Problem: find the thickness of a film with (0001) faces for which the calculated mean nearest-neighbour distance of Pt4B (R-3m) lies within 0.0008 Å of 2.2745 Å. Method: PBEsol, in the unnamed code. Only the following settings are available for runs: 5.3, 10.5, 15.8 and 21 Å.

A first calculation at 21 Å yields 2.2699 Å. An initial calculation at the limit of the range gave a value below the target. Only settings in one direction are therefore left, and 10.5 Å follows with 2.2748 Å. The value falls within the tolerance, so no further runs are needed. In all, the search took two runs.